Task: find the uniaxial strain along x at which CuScO2 (P6_3/mmc) has a band gap of 2.23 eV, give or take 0.01 eV. Each run uses PBEsol in the unnamed code. Calculations can be run at -3, -2.25, -1.5, -0.75 and 0 %, and at no other setting.

We start at 0 %. The result is 2.33 eV.
Starting at an extreme setting gave a value that was too high. Only one direction is now open. The next run uses -1.5 % and returns 2.26 eV.
On a straight line through the last two results, the target lies at about -2.14 %. At -2.25 %, the nearest available setting, we get 2.23 eV.
The result falls within the tolerance. No further runs are needed.